### Search over share of Se replaced by S for the longitudinal speed of sound of MgSe (zinc blende)

Target: longitudinal speed of sound of MgSe (zinc blende) at 6.239 km/s ± 0.090 km/s. Variable: share of Se replaced by S. Method PBEsol, program GPAW 26.7.0. Runs are available only at 0, 25, 50 and 100 %.

Start at 0 %. Result: 4.550 km/s.

Result of the first run is below the target. That run already sat at the limit of the range, so the search can only move one way. 50 % gives 5.231 km/s.

Still short of the target. Further on at 100 % gives 6.300 km/s.

This is within the tolerance around the target of 6.239 km/s, so the search ends here after three runs.

By interpolation, 6.239 km/s falls at roughly 97.1 %.